The search covers 8 crystals that contain sodium and stops at one whose band gap is 6.400 eV, within 0.050 eV. Calculations use G0W0@r2SCAN in VASP, one candidate per run. Before these calculations, all structures had been relaxed with HSE06. Each candidate's mean atomic mass is available in advance and appears in the table below.

```
candidate	mean atomic mass (u)
Na2InH4IO4 (P4/nmm)	29.64
Na2BiSbO4 (C2)	55.09
NaCdF3 (cubic perovskite)	38.48
Na2BH4ClO4 (P4/nmm)	13.36
Na4InBH8Cl2O8 (P-4m2)	17.69
Na2InH4O4F (P4/nmm)	20.65
Na2InH4BrO4 (P4/nmm)	25.73
Na2InH4ClO4 (P4/nmm)	22.02
```

Among crystals that contain sodium, a higher mean atomic mass mostly goes with a smaller band gap, according to earlier results. This guides the choice of candidates.

For Na2InH4IO4, the first candidate, the result is 5.734 eV. Too low. The next candidate, Na2InH4BrO4, has a lower mean atomic mass of 25.73 u and gives 6.119 eV. A straight line through the last two results puts the target at a mean atomic mass of about 22.88 u. Of the remaining candidates, Na2InH4ClO4 comes nearest, at 22.02 u, and gives 6.428 eV. With this value inside the tolerance, the crystal is the one sought, and the workflow finishes after three runs.